Tuning the volume per atom of Y3InC (Pm-3m) by adjusting the biaxial strain in the (110) plane

The target is a volume per atom of 23.76 Å³ for Y3InC (Pm-3m), to within 0.08 Å³. Runs with PBEsol in CP2K at different values of the biaxial strain in the (110) plane are used to locate it. The available settings for this search are -2.4, -1.2, 0, +1.2 and +2.4 %, so the answer has to be taken from these alone.

Starting at 0 %, we obtain 23.29 Å³. Because stretching a crystal usually gives it more volume, a result that is too low tells us which side of the range to try next. We therefore choose +2.4 % and obtain 24.14 Å³. A straight line through the last two runs reaches the target at about +1.3 %. The nearest available setting is +1.2 %, which gives 23.71 Å³. This is within the tolerance, and the search ends with three runs in total.

The complete set of runs, in order of execution, is given in the table that follows.

| strain (%) | volume per atom (Å³) |
|---|---|
| 0 | 23.29 |
| 2.4 | 24.14 |
| 1.2 | 23.71 |